This search looked among 14 crystals of space group Pm for one with a Young's modulus of 193 GPa, within 7 GPa. Candidates were calculated one after another using SevenNet-l3i5+D3(BJ) in SevenNet. For each candidate, the volume per atom from earlier calculations is given here.

```
candidate       volume per atom (Å³)
ScGaInN3                      13.819
AlGaIn6N8                     14.545
ZnSn5O6                       17.459
SiGe2Sn3N8                    14.082
LuNbS6                        19.690
GaInSe2                       27.014
Li2C2SN2O                     14.736
ZrHfSeS5                      20.709
Ba2SrPbI2Cl2F4                25.183
Gd3YSc4O12                    12.464
Ga8Te3Se3S2                   26.083
In4Se3S                       28.953
WMo3Te2Se6                    21.117
GdY3Sc4O12                    12.367
```

Candidates were chosen using a trend seen in earlier results for crystals of space group Pm, where a larger volume per atom mostly came with a lower Young's modulus.

1. Ba2SrPbI2Cl2F4 was taken as the first candidate. Its Young's modulus was 36 GPa.
2. Being too low, this pointed to a crystal with a smaller volume per atom. The choice was GdY3Sc4O12, with 12.367 Å³, and it gave 198 GPa.

This crystal satisfied the target within the tolerance, and no further candidates were checked.